# A search of films with (0001) faces for a specified work function

The aim is to find which of 15 films with (0001) faces has a work function of 4.62 eV within 0.08 eV. Calculations with PBE in GPAW treat the candidates one after the other. For each candidate, the mean nearest-neighbour distance is known from earlier calculations, as the following table shows.

| candidate | crystal structure | film | mean nearest-neighbour distance (Å) |
|---|---|---|---|
| Pb(0001) | hcp | 11.9 Å | 3.440 |
| Te(0001) | P3_221 | 15.9 Å | 2.849 |
| Li5Sn2(0001) | R-3m | 13.2 Å | 2.810 |
| ScHf3(0001) | P6_3/mmc | 7.6 Å | 3.063 |
| Mg7In2Au3(0001) | – | 13 Å, In at the surface | 2.798 |
| GeSnBr(0001) | – | 7 Å, H-capped, Br at the surface | 2.503 |
| FeCo2(0001) | CdI2 type | 18.5 Å | 2.496 |
| Co(0001) | P6_3/mmc | 14.1 Å | 2.452 |
| Pd(0001) | hcp | 13.7 Å | 2.765 |
| Pt2Si3(0001) | P6_3/mmc | 6.1 Å | 2.427 |
| LuHf(0001) | – | 11 Å, Hf at the surface | 3.137 |
| Ge4F(0001) | – | 13 Å, H-capped, F at the surface | 2.199 |
| WSi2(0001) | P6_222 | 6.6 Å | 2.535 |
| NbGe2(0001) | P6_222 | 11.4 Å | 2.636 |
| ZnHg2(0001) | – | 7 Å, Hg at the surface | 2.633 |

The choice of candidates follows a trend seen in earlier results for films with (0001) faces. In these, a larger mean nearest-neighbour distance usually comes with a smaller work function.

For Ge4F(0001), the first candidate, the calculation gives 7.07 eV.

This is too high, so we turn to a crystal with a larger mean nearest-neighbour distance: ScHf3(0001), with a mean nearest-neighbour distance of 3.063 Å, gives 4.13 eV.

From a straight line through the two most recent results, the target corresponds to a mean nearest-neighbour distance of about 2.919 Å. The closest remaining crystal is Te(0001) (2.849 Å), with a result of 4.64 eV.

This crystal is therefore the one we look for, and the search ends.